Problem: 12 crystals with the wurtzite structure are candidates for a lattice parameter c of 7.40 Å, within 0.08 Å. We calculate them one by one with CHGNet 0.3.0 in the chgnet package. The mean atomic mass of each candidate is already known:

| candidate | mean atomic mass (u) |
|---|---|
| CdO | 64.2 |
| ZnO | 40.7 |
| HgSe | 139.8 |
| GaAs | 72.3 |
| InN | 64.4 |
| CdSe | 95.7 |
| CdS | 72.2 |
| HgS | 116.3 |
| LiF | 13.0 |
| GaSb | 95.7 |
| InP | 72.9 |
| ZnS | 48.7 |

Earlier results for crystals with the wurtzite structure show that a higher mean atomic mass mostly goes with a larger lattice parameter c. This guides the choice.

Calculating ZnS first yields a lattice parameter c of 6.32 Å. This is too low, so a crystal with a higher mean atomic mass comes next: CdSe, with a mean atomic mass of 95.7 u. It gives 7.22 Å. Too low, so the next pick has a higher mean atomic mass: HgS, 116.3 u, giving 7.02 Å. With HgS, the result departs from the target despite the rule of thumb. Mean atomic mass is therefore not everything, and we proceed. To bring the value up, we choose a higher mean atomic mass. HgSe has 139.8 u and gives 7.45 Å. This is the one looked for. It agrees with 7.40 Å within the tolerance.